### Search among single layers for a target ionisation energy

Among 11 single layers, the search looks for an ionisation energy of 6.077 eV, allowing 0.070 eV. Each candidate is calculated separately with LDA in the unnamed plane-wave code. The table lists the band gap of every candidate, taken from earlier calculations.

```
candidate,band gap (eV)
MgZnBr4,3.473
P2Te2Se,0.555
FePS4,0.309
MgCdBr4,3.403
WS2,1.987
HfSe2,0.327
SnS2,1.458
BiTeCl,1.527
GaTeCl,2.247
MgHgBr4,2.038
PbBr2,2.586
```

For single layers, earlier results link a larger band gap to a higher ionisation energy in most cases. Candidates are chosen with this in mind.

1. Run 1: MgHgBr4, with an ionisation energy of 6.956 eV.
2. Too high. A crystal with a smaller band gap is chosen, P2Te2Se (0.555 eV), and gives 4.615 eV.
3. Linear estimate from the last two results: a band gap of about 1.481 eV. The closest remaining candidate is SnS2, at 1.458 eV. Result: 6.883 eV.

After three runs, the search stops without a result. The target was 6.077 eV. The results and the search rule place the band gap of the wanted crystal between 0.555 eV and 1.458 eV, and none of the remaining candidates has a band gap in this interval. The nearest value came from SnS2, at 6.883 eV.